# A crystal with the wanted electron affinity among single layers that contain nitrogen

I search 9 single layers that contain nitrogen for an electron affinity of 2.631 eV, within 0.080 eV. Each candidate gets its own HSE06 calculation in VASP 6.6.1. The structures come from an earlier relaxation with PBE, not with the method used here.

Earlier calculations give the band gap for each candidate, listed below.

```
candidate  band gap (eV)
AsN                  2.9
SnBrN                2.3
HfBrN                3.2
GaN                  3.4
SbN                  2.6
TiBrN                1.6
GeBrN                2.6
ZrBrN                2.9
SbAsN2               2.7
```

The choice follows a trend from earlier results for single layers that contain nitrogen: a larger band gap mostly comes with a smaller electron affinity.

First comes AsN. Its electron affinity is 2.852 eV. Since the result lies above the target, I pick HfBrN, whose band gap is larger at 3.2 eV. It gives 3.700 eV. The result for HfBrN moves away from the target, against the rule of thumb, so the band gap is not all that counts. Since the result lies above the target, I pick GaN, whose band gap is larger at 3.4 eV. It gives 2.648 eV. This meets the target 2.631 eV within the tolerance, and the search ends with this crystal.